**Which biaxial strain in the (100) plane gives Zr2TeN (Pmm2) the wanted density of states near the Fermi level**

We searched for the biaxial strain in the (100) plane that gave Zr2TeN (Pmm2) a density of states near the Fermi level of 0.581 states/eV per atom, within 0.007 states/eV per atom. The calculations used PBE in SIESTA 5.4.2. Runs were possible only at -3, -1.5, 0, +1.5 and +3 %.

At −3 %, the first run gave 0.557 states/eV per atom.
The first run had used the setting at one end of the range. Its result was too low. Only settings on one side were left. The next was −1.5 %. It gave 0.566 states/eV per atom.
We drew a straight line through the last two results. It hit the target near +1.0 %. We ran the closest setting, +1.5 %, and got 0.640 states/eV per atom.
The target lay between the results at −1.5 % and +1.5 %. So we tried 0 %, between them. It gave 0.584 states/eV per atom.
This was within the tolerance. The search stopped.